**Exercise: the Debye temperature of LiZnP (half-Heusler) as a function of the pressure**

The task in this exercise is to find the pressure that brings the Debye temperature of LiZnP (half-Heusler) to 556.9 K, to within 3.0 K, using PBEsol as implemented in VASP 6.6.1. Calculations are available only at the following settings: 0, 3, 6 and 12 GPa.

Starting at 0 GPa, the calculation yields 506.8 K. Our first choice was an extreme setting, and it produced a value that is too low. Only one side of the range is left to search. Running 3 GPa gives 526.0 K. Next, a straight line through the two latest points suggests about 7.8 GPa. The nearest available choice, 6 GPa, yields 539.6 K. The linear estimate from the last two runs is about 9.8 GPa. Taking the nearest setting, 12 GPa, we find 557.7 K. We have reached the target of 556.9 K within the tolerance, so we stop.